Question: which of 16 crystals that contain potassium has a maximum zone-centre phonon frequency without LO shift of 194 cm⁻¹, within 30 cm⁻¹? The maximum zone-centre phonon frequency without LO shift is calculated with PBEsol in VASP 6.6.1, one candidate at a time. Known mean atomic mass of the candidates:

<table>
<tr><th>candidate</th><th>mean atomic mass (u)</th></tr>
<tr><td>KLiCdTe2 (I-4m2)</td><td>83</td></tr>
<tr><td>RbKS3 (Cmc2_1)</td><td>44</td></tr>
<tr><td>KLiO2 (P6_3/mmc)</td><td>20</td></tr>
<tr><td>KSr2AsI2 (P-6m2)</td><td>91</td></tr>
<tr><td>K2HgF4 (I4/mmm)</td><td>51</td></tr>
<tr><td>KLuS2 (R-3m)</td><td>70</td></tr>
<tr><td>KNa2AuO2 (I4mm)</td><td>52</td></tr>
<tr><td>KAgO2 (P2_1/c)</td><td>45</td></tr>
<tr><td>K3Cu3As2 (R-3m)</td><td>57</td></tr>
<tr><td>KCdSb (P4/nmm)</td><td>91</td></tr>
<tr><td>K2SrC2O6 (R-3m)</td><td>26</td></tr>
<tr><td>KBiTe2 (R-3m)</td><td>126</td></tr>
<tr><td>KAgCl2 (Cm)</td><td>54</td></tr>
<tr><td>KAuF4 (I4/mcm)</td><td>52</td></tr>
<tr><td>KBiF4 (R-3m)</td><td>54</td></tr>
<tr><td>K4BeSb2 (R-3m)</td><td>58</td></tr>
</table>

The selection uses a trend seen in earlier results for crystals that contain potassium: a higher mean atomic mass mostly comes with a lower maximum zone-centre phonon frequency without LO shift.

Run 1: K2HgF4, maximum zone-centre phonon frequency without LO shift 389 cm⁻¹.

Too high. Moving to a higher mean atomic mass, K4BeSb2 (58 u) is calculated next and gives 712 cm⁻¹.

With K4BeSb2 the result moved away from the target. The dependence on mean atomic mass is only approximate, and further candidates are tried. Since the result exceeds the target, the search turns to KSr2AsI2, whose mean atomic mass is higher, at 91 u. Its result is 176 cm⁻¹.

This crystal satisfies the tolerance for the target value 194 cm⁻¹, which ends the search after three runs.